Which of 13 crystals that contain titanium has a formation energy of -0.46 eV/atom, within 0.10 eV/atom? The formation energy is calculated with PBE in Quantum ESPRESSO 7.5, one candidate at a time. Earlier calculations give the following values of mean nearest-neighbour distance for the candidates:

```
candidate,structure,mean nearest-neighbour distance (Å)
Sc2Ti2O7,Fd-3m,2.00
TiSi2SnO8,Immm,1.85
TiNbP2,Imm2,2.52
Sr3Ti2NbO9,P4/mmm,2.13
TiSi2O6,C2/c,1.66
Sc4Zr2TiO12,R-3,2.06
CaTi2SnO6,P4/mmm,2.11
PbTiO3,cubic perovskite,2.15
TiTaNi4,F-43m,2.52
Zr2HfTiO8,C222,2.02
Ti2AlGa,P4/mmm,2.81
Ti2CrCN2,P-3m1,2.11
TiMoSi4,F222,2.52
```

Among crystals that contain titanium, those with a larger mean nearest-neighbour distance have mostly had a higher formation energy in earlier results, and the choice of candidates follows this.

The search starts with Sr3Ti2NbO9, whose formation energy comes out as -3.06 eV/atom. Too low, hence a larger mean nearest-neighbour distance. Ti2AlGa, at 2.81 Å, gives -0.44 eV/atom. The result is within the tolerance, and this crystal is the one sought.